For CaC2 (I4/mmm), we vary the pressure until the minimum direct gap matches 1.90 eV to within 0.03 eV, calculated with PBEsol in GPAW. Before the calculations, each crystal structure was relaxed with r2SCAN. No setting other than 0, 5, 10, 15 and 20 GPa can be sampled.

At 0 GPa, the initial calculation yields 2.33 eV.

The opening run at the edge of the range produced a value that is too high. With one side excluded, the search continues at 10 GPa, which yields 1.96 eV.

The result moved toward the target without reaching it. A run further on, at 15 GPa, returns 1.82 eV.

Neither 10 GPa nor 15 GPa, which are neighbours in the set of available settings, reaches the target of 1.90 eV within the tolerance, although their results lie on opposite sides of it. 10 GPa gives the closest value, 1.96 eV. A linear estimate places the target at roughly 12.1 GPa.